**Finding the share of Sb replaced by Bi that gives Ge2Sb2Te5 (Cm) the wanted lattice parameter b**

Goal: find the share of Sb replaced by Bi at which the lattice parameter b of Ge2Sb2Te5 (Cm) is 6.235 Å, give or take 0.004 Å. The calculations are done with PET-OMat-S in UPET 0.3.1. Runs can only be done at the following settings: 0, 25, 50, 75 and 100 %.

We start at 25 % and get 6.173 Å. That falls short of the target. To see which way to go we need a second run, at 50 %, and it gives 6.194 Å. A linear estimate based on the last two runs lands at about 99 %. The run at the nearest setting, 100 %, gives 6.237 Å. That meets the target: at 100 % we get 6.237 Å, close enough to 6.235 Å. It took three runs in total.